Which of 16 films that contain silicon has an ionisation energy of 1.876 eV, within 0.100 eV? The ionisation energy is calculated with PBEsol in the unnamed plane-wave code, one candidate at a time. The candidates and their band gaps, as obtained in earlier calculations, are as follows.

\begin{tabular}{lrrr}
\hline
candidate & crystal structure & film & band gap (eV) \\
\hline
CdAg2SiS4(100) & I-42m & 8.3 Å & 0.5 \\
ThSiO4(110) & I4\_1/amd & 12.6 Å & 4.3 \\
Si7C(010) & Cm & 3.6 Å & 0.7 \\
Sr3SiO(001) & Pnma & 10.6 Å & 0.2 \\
Si3As3N(0001) & P6\_3/m & 5.7 Å & 1.0 \\
Si2N2O(110) & Cmc2\_1 & 9.4 Å & 3.6 \\
Si2GeSn(11-20) & R3m & 8.1 Å, H-capped & 1.0 \\
Si2GeC(100) & Pmn2\_1 & 6.8 Å & 0.3 \\
ThHfSi2O8(100) & I-4m2 & 10.3 Å & 4.2 \\
SiGeSnN4(010) & P2\_1/m & 7.8 Å & 0.3 \\
LaTaSiGeO8(100) & I-4m2 & 6.9 Å & 3.0 \\
Ag2SiSe3(100) & Cmc2\_1 & 12.0 Å & 1.2 \\
SiGeSn(11-20) & P3m1 & 6.2 Å, H-capped & 1.3 \\
KAgSiO3(001) & C2/c & 10.0 Å & 2.1 \\
SnSiO4(110) & C222\_1 & 10.2 Å & 2.5 \\
Al2SiGeO7(010) & Cm & 7.8 Å & 2.9 \\
\hline
\end{tabular}

Within films that contain silicon, earlier results link a larger band gap to a higher ionisation energy in most cases. Candidates are chosen with this in mind.

Candidate 1, SiGeSnN4(010), yields 5.738 eV.

Since the value is above the target, the next candidate has a smaller band gap: Sr3SiO(001) at 0.2 eV, giving 1.884 eV.

Result: Sr3SiO(001), with 1.884 eV, meets the target of 1.876 eV.